We searched 9 crystals of two elements for one with a density of 9.645 g/cm³, to within 0.500 g/cm³. Candidates were calculated one after the other with MACE-MPA-0 in MACE.

The table below lists the mean atomic mass of each candidate, which is already known.

| candidate | structure | mean atomic mass (u) |
|---|---|---|
| Ti3Ta | Fm-3m | 81.1 |
| Pd5Pt3 | Cmm2 | 139.7 |
| LiB | NiAs type | 8.9 |
| FeCo | Cmmm | 57.4 |
| ScV | CsCl type | 47.9 |
| FeCo | Imma | 57.4 |
| Si3C13 | P3m1 | 15.0 |
| FePt3 | Cu3Au type | 160.3 |
| NaIn | CsCl type | 68.9 |

For crystals of two elements, earlier results indicate that the density is mostly higher where the mean atomic mass is higher. The choice of candidates follows this trend.

A first calculation for LiB gives 1.360 g/cm³. This is too low, so the next candidate should have a higher mean atomic mass. We chose Ti3Ta, with a mean atomic mass of 81.1 u, which gives 7.840 g/cm³. The result falls short of the target, which points to a crystal with a higher mean atomic mass. For Pd5Pt3, with 139.7 u, the value is 15.004 g/cm³. After three runs, the search was stopped without a match. Read together with the selection rule, the computed values point to a mean atomic mass between 81.1 u and 139.7 u, but none of the remaining candidates lies in that range. Of all results, that of Ti3Ta came closest, at 7.840 g/cm³.